### Search over share of In replaced by Al for a set lattice parameter a in In (I4/mmm)

The target is a lattice parameter a of 3.4443 Å for In (I4/mmm), with a tolerance of 0.0300 Å. The setting varied is share of In replaced by Al. Each run is an LDA calculation in SIESTA. Runs are available only at 0, 25, 50, 75 and 100 %.

The search starts at 50 %. The result there is 2.9966 Å. This is too low. One run does not show which way to go, so a second run is made at 25 %. It gives 3.3365 Å. The last step went the right way but not far enough. The next run is at 0 %, further on. It gives 3.4298 Å. This is within the tolerance of the target. The search ends.